# Biaxial strain in the (001) plane needed to reach a target volume per atom in ZrSi2O6 (C222)

The task is to find the biaxial strain in the (001) plane at which ZrSi2O6 (C222) has a volume per atom of 17.33 Å³, to within 0.03 Å³. The calculations use PBEsol in VASP. For this question, results exist at -2.4, -1.2, 0, +1.2 and +2.4 % only.

The first run, at 0 %, gives 17.19 Å³. The value so far is too low. Since stretching a crystal usually gives it more volume, the next setting to try is +1.2 %, which gives 17.32 Å³. The value is within the tolerance, which completes the search after two runs.